### Finding the pressure at which ReMoO5 (Cc) reaches a target lattice parameter b

To determine at which pressure the lattice parameter b of ReMoO5 (Cc) comes to 4.741 Å (within 0.006 Å), we performed a series of PBE calculations with GPAW. Runs can be carried out only at 0, 2, 4 and 8 GPa, with no intermediate settings.

We began at 0 GPa, which yields 4.855 Å. So far the value is too high. It is known that pressure usually shortens the lattice parameters, and the search therefore continues with 4 GPa, for which we obtain 4.797 Å. A straight line through the last two runs reaches the target at about 7.9 GPa. The nearest available setting is 8 GPa, which gives 4.744 Å. Since this is within the tolerance, the search is complete after three runs.